The aim is to find the pressure at which the lattice parameter b of Ga2InAs3 (Imm2) equals 12.2029 Å to within 0.0060 Å. Calculations were performed with LDA in SIESTA. The computed settings are restricted to 0, 0.5, 1, 1.5 and 2 GPa.

Starting at 0 GPa, the calculation gives 12.2589 Å.

Because pressure usually shortens the lattice parameters and the present value is too high, setting 1 GPa was taken next. It gave 12.2009 Å. This meets the target within the tolerance, so the search terminates.